We have 14 films that contain arsenic and want one whose ionisation energy is 5.03 eV, give or take 0.03 eV. We calculate the ionisation energy for one candidate after another with PBE+D3(BJ) in GPAW 26.7.0. The geometry comes from another method: we relax each crystal structure with PBE before computing anything else.

Earlier calculations tell us the band gap of all the candidates. Let us write them down.

```
candidate          crystal structure                   film  band gap (eV)
Cd2Si2As3P(11-20)                  –  8 Å, P at the surface          0.404
GaBAs2(11-20)                    R3m                  7.5 Å          0.711
Ga3SbAsP(010)                     Cm                  6.2 Å          0.303
AlGaAsN(11-20)                  P3m1                  7.2 Å          0.502
Ga6As5P(010)                      Cm                  6.1 Å          0.401
In3SbAsP(11-20)                 P3m1                  8.9 Å          0.825
In4CdAs4S(11-20)                 R3m                  8.7 Å          0.879
Al3As2P(11-20)                  P3m1                  8.0 Å          1.228
CaCd2As2(11-20)                P-3m1                  8.9 Å          0.386
AlIn2As2P(010)                    Cm                  8.4 Å          1.264
GaInAsN(11-20)                   R3m                  5.6 Å          0.167
Al3Sb2As(11-20)                 P3m1                  8.6 Å          0.869
Al3GaAs3P(010)                    Cm                 10.0 Å          0.864
AlB2AsP2(11-20)                 P3m1                  8.7 Å          0.519
```

Earlier results for films that contain arsenic show that those with a larger band gap mostly have a higher ionisation energy. We use that to pick which candidate to try.

Our first calculation, for AlIn2As2P(010), gives an ionisation energy of 5.20 eV. That is too high, so we pick a crystal with a smaller band gap: Al3As2P(11-20), at 1.228 eV, which gives 5.48 eV. Here Al3As2P(11-20) pulls us away from the target, contrary to what band gap suggests. So band gap is not all that matters, and we continue. Since we're above the target, we try GaBAs2(11-20), with its smaller band gap of 0.711 eV. It gives 4.89 eV. If we draw a straight line through the last two points, the target sits near a band gap of 0.834 eV. The closest remaining candidate is In3SbAsP(11-20), at 0.825 eV, and it gives 4.86 eV. That goes against the rule of thumb: In3SbAsP(11-20) takes us away from the target. Clearly band gap isn't the whole story, so we continue. Since we're below the target, we try Al3Sb2As(11-20), with its larger band gap of 0.869 eV. It gives 4.99 eV. The result is below the target, so we go for a larger band gap. With In4CdAs4S(11-20), at 0.879 eV, we get 5.05 eV. That is the one we want, so we stop the search after six runs.